# Which of the crystals of two elements meets a set band gap

Which of 11 crystals of two elements has a band gap of 2.84 eV, within 0.20 eV? To answer this, r2SCAN+rVV10 calculations in the unnamed code were run for one candidate at a time. For all candidates, the mean atomic mass was known beforehand:

```
candidate    structure  mean atomic mass (u)
Ta2O5             Cmmm                    63
TiBr3              P-1                    72
ZrO2            Pca2_1                    41
ZnS                R3m                    49
As2Se         I4_1/amd                    76
SiO2          P4_32_12                    20
PbS        zinc blende                   120
SiO2               R32                    20
AlNi         CsCl type                    43
CrI3         BiI3 type                   108
HgTe            P3_221                   164
```

For crystals of two elements, earlier results indicated that the band gap was mostly smaller when the mean atomic mass was higher. Candidates were picked on that basis.

For As2Se, the first candidate, the result was 0.00 eV.

Too low. A lower mean atomic mass was sought, and SiO2 (R32), at 20 u, gave 6.21 eV.

A linear estimate from the last two results placed the target near a mean atomic mass of 50 u. The closest candidate left was ZnS, at 49 u, which gave 2.72 eV.

This was the crystal sought, and the search for 2.84 eV ended after three runs.